A search was undertaken among 15 crystals of three elements for a maximum zone-centre phonon frequency without LO shift of 818 cm⁻¹, within 30 cm⁻¹. Candidates are treated individually, with PBE in GPAW 26.7.0.

Earlier calculations give the following values of the mean nearest-neighbour distance for the candidates.

| candidate | structure | mean nearest-neighbour distance (Å) |
|---|---|---|
| BaSrSi4 | P-3m1 | 2.7117 |
| CdCO3 | R-3c | 1.5035 |
| GaSbAs2 | P-4m2 | 2.6045 |
| GeSnSe2 | R3m | 2.7976 |
| ZrSnO4 | P-4m2 | 2.0492 |
| ScCuTe2 | R-3m | 2.8761 |
| RbIO4 | F-43m | 2.1183 |
| BaRu2Bi2 | I4/mmm | 2.8862 |
| CdHgS2 | P3m1 | 2.5751 |
| CoAuAs2 | P-3m1 | 2.4933 |
| SrCuF3 | P2/m | 2.0431 |
| Y2Se2S | P-6m2 | 2.7712 |
| Mg4Te3Se | P-43m | 2.6999 |
| LiAg2Ge | Heusler | 2.7861 |
| K5Br2Cl3 | C2/m | 3.2084 |

Earlier results for crystals of three elements show that those with a larger mean nearest-neighbour distance mostly have a lower maximum zone-centre phonon frequency without LO shift, and this guides the choice of candidates. The search started from CdCO3, for which the calculated maximum zone-centre phonon frequency without LO shift is 1352 cm⁻¹. Since the value exceeds the target, the next candidate was chosen with a larger mean nearest-neighbour distance. This is RbIO4, at 2.1183 Å, and the result was 801 cm⁻¹. As this agrees with the target of 818 cm⁻¹, the crystal in question is the one sought, found after two runs.